## In2SiGeO7 (Cm): solving for the biaxial strain in the (100) plane at a given band gap

Question: at which biaxial strain in the (100) plane does the band gap of In2SiGeO7 (Cm) reach 2.20 eV, within 0.01 eV? We answer it with calculations using PBE in the unnamed code. The available settings are -1.5, -0.75, 0, +0.75 and +1.5 %. There are no runs at any other setting.

At −1.5 %, the result is 2.31 eV. Too high at an extreme setting means the search can only move one way. The next run uses −0.75 % and returns 2.29 eV. That moved toward the target without reaching it. The next run, further on at 0 %, gives 2.26 eV. Draw a straight line through the last two points: it hits the target near +1.50 %. We take +1.5 %, the closest setting, and get 2.14 eV. On a straight line through the last two results, the target sits at about +0.75 %. At +0.75 %, the nearest setting, we get 2.20 eV. That is within the tolerance, so the search stops here.